### Which biaxial strain in the (0001) plane gives TlSe (P6_3/mmc) the Fermi velocity I want

I wanted the biaxial strain in the (0001) plane at which TlSe (P6_3/mmc) has a Fermi velocity of 5.504 ×10⁵ m/s, to within 0.004 ×10⁵ m/s. To find it, I ran PBE+D3 in Quantum ESPRESSO. I used structures that had already been relaxed with r2SCAN. The only settings available for runs are -0.5, 0, +0.5 and +1 %.

I started at +0.5 %, which gives 5.475 ×10⁵ m/s.

That is too low, and one run does not show which way to go, so I tried 0 %. It gives 5.507 ×10⁵ m/s.

This meets the target of 5.504 ×10⁵ m/s within the tolerance, and I stopped after two runs.

Interpolated between runs, 5.504 ×10⁵ m/s falls at roughly +0.047 %.